# Which of the films with (110) faces has the wanted ionisation energy

Which of these 13 films with (110) faces has an ionisation energy of 6.733 eV, within 0.100 eV? We find out by calculating one candidate after another with LAK in VASP 6.6.1. The crystal structures were relaxed beforehand with r2SCAN, a different method from the one used here.

Here is the band gap of each candidate, known from earlier calculations:

| candidate | crystal structure | film | band gap (eV) |
|---|---|---|---|
| Cs2PtBr6(110) | Fm-3m | 15.0 Å | 1.722 |
| HfSnO4(110) | I4_1md | 4.8 Å | 2.959 |
| SnPbTe2(110) | P4/mmm | 9.5 Å | 0.377 |
| BSi2As(110) | I-42d | 3.6 Å | 0.446 |
| ZnTe(110) | zinc blende | 4.3 Å | 2.718 |
| BAs(110) | zinc blende | 6.8 Å | 0.914 |
| InAs(110) | zinc blende | 12.9 Å | 1.107 |
| BeSiAs2(110) | I-42d | 15.1 Å | 0.819 |
| InSb(110) | zinc blende | 11.5 Å | 0.890 |
| ZnS(110) | zinc blende | 11.6 Å | 3.251 |
| ZnO(110) | rock salt | 9.1 Å | 0.537 |
| ScNiSb(110) | half-Heusler | 12.8 Å | 0.211 |
| SnSeS(110) | Imma | 10.6 Å | 1.046 |

Earlier results on films with (110) faces link the two properties. Where the band gap is larger, the ionisation energy is mostly higher as well, and this guides which candidate to try.

Starting with InAs(110), we get an ionisation energy of 5.177 eV.

Too low, so we go to a larger band gap: HfSnO4(110) (2.959 eV), which gives 8.166 eV.

The last two results, on a straight line, point to a band gap of about 2.071 eV. Cs2PtBr6(110) is closest with 1.722 eV and gives 6.743 eV.

That fits, so the search stops with this crystal after three runs.